We are looking for a crystal with a band gap of 0.62 eV, within 0.06 eV, among 11 crystals of space group Pmm2 that contain oxygen. The band gap of each candidate is calculated with PBE in PySCF 2.15.1, one by one.

What we already know is the mean atomic mass of each crystal:

```
candidate  mean atomic mass (u)
ZrGeSn2O8                    44
ZrTiPb2O6                    65
Ba2TaBiO6                    76
TiSnPb2O6                    68
ZrHf2GeO8                    54
Ta3SbO10                     59
Ta3NbO10                     57
Ba2HfTiO6                    60
Ba2TiSnO6                    54
HfTiPb2O6                    74
Ba2ZrTiO6                    51
```

The choice is guided by a pattern seen earlier in crystals of space group Pmm2 that contain oxygen. Those whose mean atomic mass is higher mostly have a larger band gap.

The search begins with ZrHf2GeO8, giving 0.94 eV.

The result is above the target, so we turn to a crystal with a lower mean atomic mass, namely Ba2ZrTiO6 (51 u), which gives 2.26 eV.

Contrary to the rule of thumb, Ba2ZrTiO6 takes us further from the target. The mean atomic mass is clearly not the whole story, but the search continues. As the last result is too high, ZrGeSn2O8, with a lower mean atomic mass (44 u), was calculated next and gave 0.64 eV.

This is the crystal we were looking for.